PBEsol calculations in SIESTA 5.4.2 locate the pressure that gives BiPO4 (Cmcm) a density of 6.439 g/cm³, within 0.030 g/cm³. The available runs cover 0, 3, 6 and 12 GPa and no settings in between.

The first run, at 0 GPa, gives 6.261 g/cm³. The current result is too low, and pressure raises the density. The search therefore tries 3 GPa next and obtains 6.444 g/cm³. That meets the target of 6.439 g/cm³ within the tolerance, and the search stops.